For Si3N4 (Fd-3m), the share of Si replaced by Ge is sought at which the density equals 5.838 g/cm³ to within 0.100 g/cm³. Each run uses PET-OMat-S+D3(BJ) in UPET. The available settings are limited to 0, 33.3, 66.7, 83.3 and 100 %.

We start at 100 %, which gives 6.481 g/cm³. Settings on only one side remain after the first run, at an extreme setting, returned a value that is too high. Running 66.7 % next gives 5.797 g/cm³. This run is within the tolerance, and the search concludes after two runs.